Here the uniaxial stress of Li5PS4Cl2 (Amm2) should come out at 0.278 GPa, within 0.060 GPa. The unknown is the strain along [010] under uniaxial stress. We search for it with rev-vdW-DF2 runs in CP2K. Calculations can be run at -1.5, -0.75, +0.75 and +1.5 %, and at no other setting.

At −0.75 %, the starting point, the value is −0.321 GPa. So far the value is too low. Since more stretching needs more tensile stress, the search moves to +1.5 %. The result is 0.640 GPa. Fit a straight line to the last two points. It meets the target at about +0.65 %. So the next run is at +0.75 %, the nearest setting, and gives 0.320 GPa. That lies within the tolerance. The search is complete after three runs.